In this example we had 11 crystals that contain lithium and wanted to find one with a transverse speed of sound of 3.0 km/s, within 0.1 km/s. We calculated the transverse speed of sound with PET-OMat-S in UPET, one candidate at a time.

The volume per atom of each candidate was already known from earlier calculations. We listed these values in the table below.

\begin{tabular}{lrr}
\hline
candidate & structure & volume per atom (Å³) \\
\hline
CaLi4MgSi2 & R3m & 18.9 \\
LiIn & CsCl type & 19.8 \\
LiIrS2 & P-3m1 & 16.1 \\
Li4Mg3Bi & Im-3m & 20.4 \\
Li18Si3Sn5 & P3m1 & 17.5 \\
Li6MnCl8 & Fm-3m & 18.5 \\
LiSbTe2 & Fd-3m & 28.8 \\
CaLi3MnAs3 & R-3 & 19.8 \\
Li5MoP2N & P4/mmm & 12.5 \\
LiScCo4Se8 & F-43m & 19.8 \\
LiFeAsO4 & Pnma & 11.7 \\
\hline
\end{tabular}

Our choice was guided by earlier results for crystals that contain lithium. In those, a larger volume per atom had mostly come with a lower transverse speed of sound.

The search started with LiScCo4Se8. The calculation gave 1.1 km/s. This was too low, so next we chose a crystal with a smaller volume per atom: LiFeAsO4, whose volume per atom is 11.7 Å³. It gave 3.0 km/s. This crystal met the target of 3.0 km/s within the tolerance, so we stopped.